A chosen formation energy sought among crystals that contain aluminium

It was to be found which of 9 crystals that contain aluminium reaches a formation energy of -0.245 eV/atom, within 0.030 eV/atom. For this, the candidates were calculated one at a time with PBEsol+D3, using SIESTA. The table below gives the volume per atom for each candidate, as obtained in earlier calculations.

| candidate | volume per atom (Å³) |
|---|---|
| Al6SbAs3N2 (P3m1) | 19.074 |
| Al6SbAs3P2 (Cm) | 22.998 |
| Al2SeS (P6_3mc) | 22.729 |
| Al4Se3S (P3m1) | 23.540 |
| Al5InAs6 (P31m) | 23.735 |
| Al2BiAs (P3m1) | 27.067 |
| Al5InSb6 (P31m) | 29.974 |
| Ga3AlAs4 (Cm) | 22.836 |
| Al2O3 (C2/m) | 9.351 |

Among crystals that contain aluminium, earlier results indicate that the formation energy is mostly higher where the volume per atom is larger. This served as a guide in the search. The first calculation was done for Al2SeS and gave a formation energy of -0.820 eV/atom. To bring the result up, Al2BiAs was taken next, as its volume per atom of 27.067 Å³ is larger. It gave -0.091 eV/atom. By a linear estimate through the last two results, the target lies at a volume per atom of about 26.151 Å³. Among the remaining candidates, Al5InAs6 is closest, at 23.735 Å³, and gave -0.407 eV/atom. No crystal meeting the criteria was identified in three runs. A volume per atom in the range 23.735 Å³ to 27.067 Å³ is indicated by the results and by the rule used for the search, but no candidate that has not yet been tried lies in that range. The best result, -0.091 eV/atom, was obtained for Al2BiAs.